Among 12 crystals of three elements, a crystal with a Debye temperature of 523.36 K within 20.00 K is sought. The candidates are calculated one after another with PET-OMAD-S in UPET 0.3.1. As a starting point, the mean nearest-neighbour distance of each candidate, as determined in earlier calculations, is shown below.

<table>
<tr><th>candidate</th><th>mean nearest-neighbour distance (Å)</th></tr>
<tr><td>ZrNb3C4 (Pm-3m)</td><td>2.25</td></tr>
<tr><td>MgSnN2 (R3m)</td><td>2.05</td></tr>
<tr><td>HfMoN2 (P4/mmm)</td><td>2.20</td></tr>
<tr><td>SiGe3Sn2 (Imm2)</td><td>2.52</td></tr>
<tr><td>LiTaO3 (R3c)</td><td>1.94</td></tr>
<tr><td>Al2CoCu (Heusler)</td><td>2.50</td></tr>
<tr><td>BaAlGe (P-6m2)</td><td>2.86</td></tr>
<tr><td>Sc5AlN6 (Cm)</td><td>2.07</td></tr>
<tr><td>MgWSe4 (P2/c)</td><td>2.45</td></tr>
<tr><td>MgCdSe2 (R-3m)</td><td>2.76</td></tr>
<tr><td>TaNb3Sb4 (Pmm2)</td><td>2.77</td></tr>
<tr><td>RbAg3Cl4 (Pm-3m)</td><td>2.86</td></tr>
</table>

Earlier results indicate that, within crystals of three elements, the Debye temperature mostly falls as the mean nearest-neighbour distance rises: those with a larger mean nearest-neighbour distance have a lower Debye temperature. The search was directed on this basis.

Calculation of SiGe3Sn2 as the first candidate yields 264.68 K. The result lies below the target. Accordingly, MgSnN2, whose mean nearest-neighbour distance of 2.05 Å is smaller, is calculated next and gives 459.05 K. This result is too low, so a crystal with a smaller mean nearest-neighbour distance is taken next: LiTaO3, with a mean nearest-neighbour distance of 1.94 Å. It gives 520.25 K. This crystal is therefore the one that was sought, and the search was concluded after three runs.